# The estimated Vickers hardness of crystals that contain aluminium: a search for a target value

Out of 13 crystals that contain aluminium, we look for a crystal whose estimated Vickers hardness comes to 6.31 GPa, allowing 0.30 GPa. Its estimated Vickers hardness is computed candidate by candidate with PET-OMAD-S in UPET 0.3.1.

Earlier calculations give the mean nearest-neighbour distance of each candidate, and these values are listed in the table below.

<table>
<tr><th>candidate</th><th>structure</th><th>mean nearest-neighbour distance (Å)</th></tr>
<tr><td>Al2In2Sb3As</td><td>Pm</td><td>2.633</td></tr>
<tr><td>AlIn5Sb4P2</td><td>P3m1</td><td>2.648</td></tr>
<tr><td>Al2In3P4N</td><td>R3m</td><td>2.309</td></tr>
<tr><td>Al4SbAsP2</td><td>Cm</td><td>2.417</td></tr>
<tr><td>AlN</td><td>R3m</td><td>1.894</td></tr>
<tr><td>Al5AsP4</td><td>Imm2</td><td>2.375</td></tr>
<tr><td>Al2B6AsP7</td><td>P3m1</td><td>2.033</td></tr>
<tr><td>AlIn3P4</td><td>P-43m</td><td>2.446</td></tr>
<tr><td>Al2Ga4Sb3P3</td><td>P3m1</td><td>2.453</td></tr>
<tr><td>Al3As2P</td><td>I-4m2</td><td>2.419</td></tr>
<tr><td>AlGaAsP</td><td>Pm</td><td>2.382</td></tr>
<tr><td>Al3GaSb3P</td><td>Amm2</td><td>2.524</td></tr>
<tr><td>AlGaIn4N6</td><td>Cm</td><td>2.032</td></tr>
</table>

The choice of candidates is guided by what earlier results show for crystals that contain aluminium, namely that those with a larger mean nearest-neighbour distance mostly have a lower estimated Vickers hardness. Our first calculation is for AlN, and it returns an estimated Vickers hardness of 17.46 GPa. Since the value lies above the target, we turn to a crystal with a larger mean nearest-neighbour distance, namely Al3GaSb3P with 2.524 Å, and obtain 4.27 GPa. A linear estimate from the last two results places the target at a mean nearest-neighbour distance of roughly 2.427 Å. Among those left, Al3As2P, with 2.419 Å, is nearest, and its result is 5.63 GPa. A straight line through the last two results puts the target at a mean nearest-neighbour distance of about 2.367 Å. Of the candidates left, Al5AsP4 comes nearest, at 2.375 Å, and it gives 6.19 GPa. This is within the tolerance around the target of 6.31 GPa, so the crystal sought has been found.